**Workflow record: lattice parameter c of SnPbSe2 (R-3m) controlled by pressure**

Runs with PBEsol in VASP 6.6.1 were made to find the pressure at which SnPbSe2 (R-3m) had a lattice parameter c of 20.64 Å, within 0.04 Å. The workflow allowed runs at 0, 2, 4 and 8 GPa and at no other settings.

A first calculation was made at 0 GPa. The result was 20.89 Å.
The run left the value too high. As pressure usually shortens the lattice parameters, the setting was moved to 2 GPa, and the result was 20.66 Å.
This met the tolerance, and no further runs were needed. In total, two runs were made.